Finding the pressure that gives In3Cu5O4 (Cm) a wanted lattice parameter c

The task: find the pressure at which In3Cu5O4 (Cm) has a lattice parameter c of 10.2246 Å, to within 0.0060 Å. Each run is an r2SCAN calculation in VASP 6.6.1. Only the settings 0, 2.5, 5 and 7.5 GPa are available for runs.

The search begins at 0 GPa, which gives 10.3025 Å. The value is too high. Since pressure usually shortens the lattice parameters, the next setting to try is 5 GPa, which gives 10.2218 Å. This is within the tolerance, so the search stops here.